The task is to find, among 8 crystals of space group R3m, one whose refractive index is 2.096, within 0.030. I calculate candidates one by one with PBEsol in the unnamed plane-wave code. From earlier calculations, the candidates have the following values of band gap.

| candidate | band gap (eV) |
|---|---|
| KBrO3 | 3.63 |
| CuCSN | 2.08 |
| YAuSO | 1.38 |
| AgCSN | 2.12 |
| AuCSN | 0.96 |
| Ba2ClF3 | 5.94 |
| MgZn3SiSnO8 | 1.57 |
| ZnAlAsSe | 1.34 |

I let earlier results for crystals of space group R3m guide the choice. In those, the refractive index is mostly lower where the band gap is larger.

The first candidate is YAuSO, with a refractive index of 2.542.

That is too high, so I take a crystal with a larger band gap next: KBrO3, whose band gap is 3.63 eV. It gives 1.729.

From the last two results, a straight line gives about 2.61 eV for the band gap. I take AgCSN (2.12 eV), the nearest candidate left, and get 1.950.

The value is too low. Next is MgZn3SiSnO8, with a smaller band gap of 1.57 eV, and it gives 2.081.

This lies within the tolerance, so the search ends with this crystal after four runs.